# Density of AlSb (zinc blende) as a function of share of Al replaced by In

The share of Al replaced by In at which the density of AlSb (zinc blende) reaches 5.391 g/cm³, within 0.070 g/cm³, is sought by calculations with PBEsol in VASP. Runs are restricted to 0, 25, 50, 75 and 100 %.

The first run, at 0 %, gives 4.209 g/cm³. 50 % was chosen next and gave 5.026 g/cm³. It was selected because the first run, made at an extreme setting, gave a value that was too low, which leaves only the settings on one side. A straight-line estimate through the last two points gives about 72 %. The nearest available setting is 75 %, and it yields 5.371 g/cm³. With this, 5.391 g/cm³ is reached within the tolerance, and no further setting is tried.